Target: a minimum direct gap of 2.18 eV for MoSe2 (P6_3/mmc), within 0.01 eV. Setting: number of layers. Method: HSE06@PBE in GPAW 26.7.0. Structure relaxation was done separately, with PBE+D3(BJ), ahead of the calculations reported here. The available settings are limited to 1, 2, 3 and 4 layers.

The first run, at 2 layers, gives 2.11 eV. The value is too low so far. One run is not enough to tell which direction helps, so we try 3 layers next, which gives 2.08 eV. That step went the wrong way. At 1 layer, on the other side, the result is 2.17 eV. Close enough to 2.18 eV, so no further runs are needed.